Finding the strain along [001] under uniaxial stress that gives AlCo (CsCl type) a chosen density

Our task is to find the strain along [001] under uniaxial stress for which the density of AlCo (CsCl type) comes to 6.26 g/cm³, allowing a deviation of 0.01 g/cm³. The calculations are done with optB86b-vdW in VASP 6.6.1. The available settings are -2, -1, 0, +1 and +2 %. Any answer therefore has to be one of these values.

A first run at +2 % returns 6.21 g/cm³. The result so far is too low. Since stretching a crystal usually lowers its density, the next setting should lie on the side that corrects this, so we ran +1 %, which gave 6.23 g/cm³.

The last step went the right way, but not far enough, so we go further, to -1 %. This gives 6.29 g/cm³. Drawing a straight line through the last two results, we expect the target near 0.0 %. We take the closest setting we can, 0 %, and get 6.26 g/cm³. The value is within the tolerance, which completes the search after four runs.